Goal: find which of 16 crystals that contain aluminium has a band gap of 2.79 eV, within 0.10 eV. We calculate the band gap one candidate at a time with PBEsol in SIESTA. The crystal structures were relaxed beforehand with PBE. The candidates with their known mean atomic mass:

<table>
<tr><th>candidate</th><th>structure</th><th>mean atomic mass (u)</th></tr>
<tr><td>AlGaWO6</td><td>P-42_1m</td><td>41.8</td></tr>
<tr><td>Al2Ga2PN3</td><td>P3m1</td><td>33.3</td></tr>
<tr><td>YAlO3</td><td>I4/mcm</td><td>32.8</td></tr>
<tr><td>AlInAs2</td><td>R3m</td><td>72.9</td></tr>
<tr><td>La2Al2Au6SiSn</td><td>C2/m</td><td>138.4</td></tr>
<tr><td>TaAlSi2O8</td><td>I-4m2</td><td>32.7</td></tr>
<tr><td>Al6Sb2As3P</td><td>P3m1</td><td>55.1</td></tr>
<tr><td>GaAlN2</td><td>P-4m2</td><td>31.2</td></tr>
<tr><td>AlGaBN3</td><td>P3m1</td><td>24.9</td></tr>
<tr><td>YAlInN3</td><td>P3m1</td><td>45.5</td></tr>
<tr><td>LaAl2BiO6</td><td>P-3m1</td><td>49.8</td></tr>
<tr><td>Al3Ga2AsP4</td><td>R3m</td><td>41.9</td></tr>
<tr><td>LaY3Al4O12</td><td>Im-3m</td><td>35.3</td></tr>
<tr><td>Cr4AlGaC2</td><td>P-6m2</td><td>41.1</td></tr>
<tr><td>Hf5Al2C3</td><td>R-3m</td><td>98.2</td></tr>
<tr><td>Nb2AlC</td><td>P6_3/mmc</td><td>56.2</td></tr>
</table>

Earlier work on crystals that contain aluminium suggests a rule of thumb: where the mean atomic mass is higher, the band gap is mostly smaller. We follow it here.

1. The first run is Al2Ga2PN3, giving 0.00 eV.
2. Below target. Next is AlGaBN3, with a lower mean atomic mass (24.9 u). Result: 3.10 eV.
3. Linear estimate: a mean atomic mass of about 25.7 u. The nearest remaining candidate is GaAlN2 at 31.2 u, which gives 2.74 eV.

GaAlN2 does it, with 2.74 eV. That is three runs in total.